Determination of the biaxial strain in its plane at which TlI (single layer) attains a target minimum direct gap

The aim is to find the biaxial strain in its plane at which the minimum direct gap of TlI (single layer) equals 3.34 eV to within 0.01 eV. Calculations were performed with r2SCAN+rVV10 in VASP 6.6.1. The computed settings are restricted to 0, +1.5, +3 and +6 %.

The search starts at 0 %, with a result of 3.14 eV. An end setting was used first and its value is too low. Only one side is left to search, and +1.5 % comes next, with 3.19 eV.

A straight line through the last two runs reaches the target at about +6.0 %. The nearest available setting is +6 %, which gives 3.34 eV. This value lies within the tolerance of the target, and the search stops here.